This section searches 10 crystals that contain iridium for a density of states near the Fermi level of 0.999 states/eV per atom ± 0.020 states/eV per atom. Calculations use PBE in VASP, one candidate at a time.

The mean nearest-neighbour distance of each candidate is known from earlier calculations:

```
candidate  structure  mean nearest-neighbour distance (Å)
KLaIrO4         I4mm                                 2.13
Pd3IrSi4          Pm                                 2.43
TiCu2Ir        F-43m                                 2.62
Li2IrMoO6        R-3                                 1.95
TaCo5IrMo       Amm2                                 2.53
CuAgIrRu        P3m1                                 2.66
MnIr          P4/mmm                                 2.63
MgIrSb2          R3m                                 2.61
Co2IrSi6      I4/mmm                                 2.34
HfIrSi2       Pmn2_1                                 2.55
```

The choice of the next candidate follows a trend seen in earlier results for crystals that contain iridium: a larger mean nearest-neighbour distance mostly comes with a higher density of states near the Fermi level.

The first candidate is KLaIrO4. Its density of states near the Fermi level is 0.562 states/eV per atom. The result falls short of the target. The next choice, HfIrSi2, has a larger mean nearest-neighbour distance of 2.55 Å and gives 0.402 states/eV per atom. The result for HfIrSi2 moved away from the target, contrary to the rule of thumb. Mean nearest-neighbour distance is therefore not the only factor. Since the value is below the target, MnIr is chosen for its larger mean nearest-neighbour distance (2.63 Å). Result: 0.996 states/eV per atom. The result matches 0.999 states/eV per atom, so this crystal is the one sought. The search ends after three runs.